For HfH2 (I4/mmm), we seek the biaxial strain in the (001) plane that yields a c-axis Drude plasma energy of 4.13 eV to within 0.01 eV, by means of LDA calculations in VASP 6.6.1. The search is restricted to the discrete settings -1.6, -0.8, 0, +0.8 and +1.6 %.

A first run is performed at 0 % and gives 4.19 eV. The value is too high. Since one run alone does not show which way to proceed, a further run is made at +0.8 %, which yields 4.22 eV. A straight line through the last two runs reaches the target at approximately -1.60 %. The nearest available setting, -1.6 %, gives 4.12 eV. The target is reproduced within the tolerance, and the search terminates at this point.